At what biaxial strain in the (11-20) plane does the strain normal to the plane of Al5Ga3As8 (P3m1) come to 1.5 %, within a tolerance of 0.3 %? Calculations with GFN1-xTB in tblite 0.8.0 are used to find out. Calculations for this entry are available only at -2.4, -1.2, +1.2 and +2.4 %.

Starting at -1.2 %, the calculation gives 1.0 %. So far the result is too low. It is known that a crystal that is stretched in a plane usually gets thinner across it, so -2.4 % is the natural next step, and it gives 2.3 %. Although -2.4 % and -1.2 % are adjacent settings whose results enclose the target of 1.5 %, neither falls within the tolerance, so the search finds no match. Of the two, -1.2 % comes closest at 1.0 %. A linear interpolation between them suggests the target would be reached near -1.7 %.